Sought: which of 10 crystals of two elements has a linear thermal expansion coefficient at 300 K of 13 ×10⁻⁶/K, within 1 ×10⁻⁶/K. The linear thermal expansion coefficient at 300 K is calculated with PBE in VASP, one candidate at a time.

The candidates and their shear modulus, taken from earlier calculations:

| candidate | structure | shear modulus (GPa) |
|---|---|---|
| HfB2 | P6/mmm | 243.05 |
| AlN | zinc blende | 120.70 |
| PtIr | P4/mmm | 125.11 |
| GaCo | CsCl type | 66.17 |
| SiC7 | P-43m | 336.35 |
| BAs | zinc blende | 124.90 |
| PdS | P4_2/mmc | 21.08 |
| ZrAl3 | Cu3Au type | 65.58 |
| TiC | rock salt | 180.23 |
| NaLi3 | Fm-3m | 3.85 |

The choice was guided by earlier results for crystals of two elements: where the shear modulus is higher, the linear thermal expansion coefficient at 300 K is mostly smaller.

1. First candidate: NaLi3. Result: 45 ×10⁻⁶/K.
2. Since the last value exceeds the target, a candidate with a higher shear modulus is chosen. HfB2 (243.05 GPa) gives 5 ×10⁻⁶/K.
3. From a straight line through the two latest results, a shear modulus of about 195.21 GPa is expected to meet the target. TiC, with 180.23 GPa, is nearest among the remaining ones. Result: 6 ×10⁻⁶/K.
4. Below target, so the next candidate has a lower shear modulus: BAs at 124.90 GPa, giving 4 ×10⁻⁶/K.
5. The result for BAs moved away from the target, against the rule of thumb. So the shear modulus is not all that counts. The search continues. Since the last value falls short of the target, a candidate with a lower shear modulus is chosen. GaCo (66.17 GPa) gives 13 ×10⁻⁶/K.

This crystal meets the target. The search was completed in five runs.